Task: find which of 11 films with (100) faces has an ionisation energy of 5.05 eV, within 0.10 eV. The ionisation energy is calculated for one candidate at a time with rev-vdW-DF2 in VASP 6.6.1. Structure relaxation was done separately, with PBEsol.

Earlier calculations give the band gap of each candidate:

| candidate | crystal structure | film | band gap (eV) |
|---|---|---|---|
| LiSiNO(100) | Pca2_1 | 5.2 Å | 3.389 |
| LiSbTe2(100) | P-42_1m | 14.6 Å | 0.536 |
| NaMgAs(100) | P4/nmm | 10.9 Å | 0.716 |
| Sr2TiSnO6(100) | I4/m | 11.2 Å | 2.619 |
| CsCuO(100) | Cmcm | 11.8 Å | 0.545 |
| ZrO2(100) | Pca2_1 | 13.1 Å | 3.555 |
| TiO2(100) | P2_1/c | 4.7 Å | 2.368 |
| AlGa2As3(100) | Imm2 | 10.1 Å | 0.744 |
| In2TeS(100) | Pmn2_1 | 6.3 Å | 0.191 |
| HfTiO4(100) | C2/m | 10.0 Å | 1.995 |
| TeSe5(100) | C2 | 21.1 Å | 0.457 |

Among films with (100) faces, earlier results show that a larger band gap mostly goes with a higher ionisation energy. This guides the choice of candidates.

TeSe5(100) comes first and gives 5.64 eV.

Too high. A candidate with a smaller band gap is next, In2TeS(100) (0.191 eV), which gives 5.11 eV.

This crystal is the match, found after two runs.